# Search for a target surface energy among films with (11-20) faces

Among 11 films with (11-20) faces, a crystal with a surface energy of 0.689 J/m², within 0.100 J/m², is sought. Candidates are calculated one after another with MACE-MPA-0, using MACE. The table below lists the mean nearest-neighbour distance of each candidate, as obtained in earlier calculations.

| candidate | crystal structure | film | mean nearest-neighbour distance (Å) |
|---|---|---|---|
| HfTiC2(11-20) | R-3m | 9.6 Å | 2.1149 |
| Al2Ga2PN3(11-20) | P3m1 | 6.6 Å | 1.9231 |
| Ga2InSbAs2(11-20) | P3m1 | 10.7 Å | 2.5297 |
| TaN(11-20) | WC type | 8.9 Å | 2.1325 |
| TaVC(11-20) | P3m1 | 4.5 Å | 2.0183 |
| KCrS2(11-20) | R-3m | 7.2 Å | 2.5224 |
| Ti2CO(11-20) | R-3m | 9.0 Å | 2.0664 |
| ScTe(11-20) | NiAs type | 6.1 Å | 2.8638 |
| HfAs(11-20) | P6_3/mmc | 3.8 Å | 2.6495 |
| Sr2Au2AsP(11-20) | P-6m2 | 8.8 Å | 2.7187 |
| LiRh(11-20) | WC type | 3.9 Å | 2.5942 |

Earlier results show a trend for films with (11-20) faces: those with a larger mean nearest-neighbour distance mostly have a lower surface energy. Candidates are chosen with this in mind.

Beginning with Ti2CO(11-20), the calculation yields a surface energy of 2.654 J/m². To bring the result down, a candidate with a larger mean nearest-neighbour distance is needed. The next calculation is for HfAs(11-20), with a mean nearest-neighbour distance of 2.6495 Å, and gives 1.040 J/m². The straight line defined by the two most recent results reaches the target at a mean nearest-neighbour distance near 2.7763 Å. Accordingly, Sr2Au2AsP(11-20) is calculated next, its mean nearest-neighbour distance of 2.7187 Å being the closest among those left. The result is 0.759 J/m². This lies within the tolerance, and the crystal is accordingly the one being looked for.